Which of 13 crystals of space group P-6m2 has a density of 5.983 g/cm³, within 0.300 g/cm³? The density is calculated with PET-MAD-S 1.6 in UPET, one candidate at a time.

The following table gives the known mean atomic mass for each candidate.

| candidate | mean atomic mass (u) |
|---|---|
| InAg2Sn | 112.3 |
| Ba6MgSc | 111.7 |
| Sc4CdPb | 83.2 |
| CaScSiH | 28.5 |
| KTiPBr2 | 55.5 |
| KZrPBr2 | 64.2 |
| LiTaNCl | 59.3 |
| Ta4NbP5 | 97.2 |
| BaLiAs | 73.1 |
| Ni2BiAs | 100.3 |
| Ti12In2TlSn | 70.4 |
| KHfPBr2 | 81.7 |
| HfGaAs2F | 83.4 |

The choice is guided by earlier results for crystals of space group P-6m2, in which a higher mean atomic mass mostly comes with a higher density. First, Ni2BiAs is calculated. The result is 9.986 g/cm³. Since the value is too high, we choose KZrPBr2, whose mean atomic mass is lower, at 64.2 u. Its result is 3.395 g/cm³. A linear estimate based on the last two results points to a mean atomic mass of about 78.4 u. We take KHfPBr2, whose mean atomic mass of 81.7 u is closest among those left, and get 4.404 g/cm³. Too low. A higher mean atomic mass should help, so the next candidate is Ta4NbP5, with a mean atomic mass of 97.2 u. It gives 10.235 g/cm³. The linear estimate from the last two results is a mean atomic mass of about 85.9 u. Of the crystals left, HfGaAs2F, at 83.4 u, is nearest, and it gives 6.822 g/cm³. A straight line through the last two results puts the target at a mean atomic mass of about 80.0 u. Among the remaining candidates, Sc4CdPb comes nearest, with 83.2 u, and gives 5.983 g/cm³. No further crystals need to be checked, since this one is within the tolerance of the target.